We look for the share of Zr replaced by Sn that brings the density of Zr3GeO8 (I-42m) to 6.41 g/cm³, with a tolerance of 0.05 g/cm³. Each run uses PBEsol in VASP. For this task, you pick your runs from 0, 33.3, 66.7 and 100 % and from nothing else.

The search begins at 100 %, which gives 7.08 g/cm³. The first value is too high, and the setting behind it already lies at the edge of the range. The remaining candidates all lie on one side, and 66.7 % comes next. It yields 6.72 g/cm³.

A linear estimate from the last two runs points to about 38 %. You take the closest setting, 33.3 %, and get 6.38 g/cm³. This lies within the tolerance, so the search stops.

The following table gathers the runs described above, in the order in which they ran.

| share replaced (%) | density (g/cm³) |
|---|---|
| 100 | 7.08 |
| 66.7 | 6.72 |
| 33.3 | 6.38 |